At which biaxial strain in the (001) plane does the band gap of CaF2 (fluorite) come to 7.6 eV, within 0.1 eV? This is determined here with r2SCAN calculations carried out in VASP. The crystal structures used here had been relaxed beforehand with PBEsol. Runs can be carried out only at 0, +1.5, +3 and +4.5 %, so the answer has to be found among these settings.

The initial run is made at 0 % and gives 8.1 eV. With the first run at an extreme setting and its value too high, all remaining choices lay on one side. Of these, +3 % was taken next. Its result was 7.6 eV. The result of 7.6 eV at +3 % is within the tolerance, and +3 % is taken as the answer. In all, two runs were needed.